The question here is at which biaxial strain in the (001) plane the band gap of Al3In2As4P (Imm2) reaches 0.95 eV, within 0.01 eV. I answer it with calculations using WC in SIESTA 5.4.2. The setup allows runs at 0, +1, +2 and +3 %, with no settings in between or beyond these.

I start at 0 %, which gives 1.02 eV.

The starting point was the extreme setting, and the value it produced was too high. Because no setting lies further out, the remaining candidates are all on one side. Running +1 % gives 0.98 eV.

A straight line through the last two runs reaches the target at about +1.8 %. The nearest available setting is +2 %, which gives 0.95 eV.

This lies within the tolerance of the target, so the search ends here.